The question here is the pressure at which the Fermi velocity of AlRu (CsCl type) comes to 5.592 ×10⁵ m/s, within 0.010 ×10⁵ m/s. It is answered by calculations with PBE in VASP. Calculations can be done at 0, 2.5, 5 and 7.5 GPa and at no other setting.

The first value, obtained at 0 GPa, is 5.485 ×10⁵ m/s. A value that is too low at the outermost setting leaves a single direction open. The search therefore continues with 5 GPa and obtains 5.637 ×10⁵ m/s.

A linear estimate from the last two runs puts the target at about 3.5 GPa. The nearest available setting, 2.5 GPa, gives 5.562 ×10⁵ m/s. The search ends without a setting within the tolerance. Between 2.5 GPa and 5 GPa, which are adjacent, the result crosses 5.592 ×10⁵ m/s, and 2.5 GPa comes closest with 5.562 ×10⁵ m/s. Interpolating linearly between them gives roughly 3.5 GPa.